Candidates among crystals that contain tin for a required band gap

Which of 9 crystals that contain tin has a band gap of 1.277 eV, within 0.090 eV? The band gap is calculated with PBE in SIESTA 5.4.2, one candidate at a time. For each candidate, the volume per atom from earlier calculations is given in the table below.

```json
[
  {"candidate": "WSnO5", "structure": "Pmc2_1", "volume per atom (Å³)": 16.60},
  {"candidate": "HfSnSe4", "structure": "Cmmm", "volume per atom (Å³)": 27.98},
  {"candidate": "WSnO5", "structure": "Pmn2_1", "volume per atom (Å³)": 14.77},
  {"candidate": "In2GeSnO7", "structure": "Cm", "volume per atom (Å³)": 14.54},
  {"candidate": "MgTiCdSnO6", "structure": "R3", "volume per atom (Å³)": 12.18},
  {"candidate": "Rb2Sn2O3", "structure": "R-3m", "volume per atom (Å³)": 24.84},
  {"candidate": "Nb3Sn", "structure": "Pm-3n", "volume per atom (Å³)": 18.93},
  {"candidate": "Si2Sn", "structure": "P-3m1", "volume per atom (Å³)": 25.60},
  {"candidate": "La2Sn2O7", "structure": "Fd-3m", "volume per atom (Å³)": 14.65}
]
```

For crystals that contain tin, a smaller band gap has mostly been found together with a larger volume per atom in earlier results, and candidates are chosen on this basis. For WSnO5 (Pmn2_1), the first candidate, a band gap of 1.022 eV is calculated. The value falls short of the target. Next, MgTiCdSnO6 is chosen for its smaller volume per atom (12.18 Å³), and 2.300 eV is obtained. By a straight line through the last two points, the target lies near a volume per atom of 14.25 Å³. In2GeSnO7, with 14.54 Å³, comes closest and gives 1.218 eV. The search is ended here, since this crystal is the one sought. It was found after three runs.